## Worked exercise: searching crystals of space group R3m for a given minimum direct gap

Problem: among 11 crystals of space group R3m, find one with a minimum direct gap within 0.070 eV of 0.697 eV. Method: r2SCAN, in VASP 6.6.1, calculating one candidate after another.

Earlier calculations give the mean nearest-neighbour distance of each candidate, listed in the table below.

\begin{tabular}{lr}
\hline
candidate & mean nearest-neighbour distance (Å) \\
\hline
Cd3HgTe4 & 2.84 \\
ZnSnAsP & 2.46 \\
InCdAsS & 2.57 \\
Zn2TeS & 2.42 \\
Ag6SbPTe6 & 2.73 \\
MgScGaO4 & 1.97 \\
Ga3In2P5 & 2.41 \\
Sc3In2N5 & 2.12 \\
MgCd3SeS3 & 2.50 \\
In5As4P & 2.62 \\
BiSbS3 & 2.66 \\
\hline
\end{tabular}

For crystals of space group R3m, earlier results suggest that the minimum direct gap tends to be smaller when the mean nearest-neighbour distance is larger. We let this guide the search. Starting with MgScGaO4, we find a minimum direct gap of 3.920 eV. Too high. We therefore choose BiSbS3, whose mean nearest-neighbour distance is larger (2.66 Å), and find 0.736 eV. That matches the target of 0.697 eV, and the search is complete.